### Finding the strain along [010] under uniaxial stress at which B4PN3 (Pmm2) reaches a target volume per atom

Find the strain along [010] under uniaxial stress at which B4PN3 (Pmm2) has a volume per atom of 7.246 Å³, within 0.008 Å³. The runs use PBEsol in VASP. We may compute the crystal at 0, +1.2, +2.4 and +3.6 % and at no other setting.

Start at +3.6 %: the result is 7.355 Å³. The value is too high. We know that stretching a crystal usually gives it more volume, so +1.2 % is the setting to try, and it yields 7.245 Å³. Close enough to 7.246 Å³, within the tolerance. Done.